## The biaxial strain in the (10-10) plane at which TaNbCN (R3m) attains a given volume per atom

The task is to find the biaxial strain in the (10-10) plane that brings the volume per atom of TaNbCN (R3m) to 10.57 Å³, within 0.03 Å³, with PBEsol calculations in VASP. No settings other than -2, -1, 0, +1 and +2 % were accessible to the calculations.

The first run, at 0 %, gives 10.84 Å³. It is known that stretching a crystal usually gives it more volume. As the current value is too high, the next run uses -2 % and gives 10.56 Å³. With this value inside the tolerance, no further runs are needed.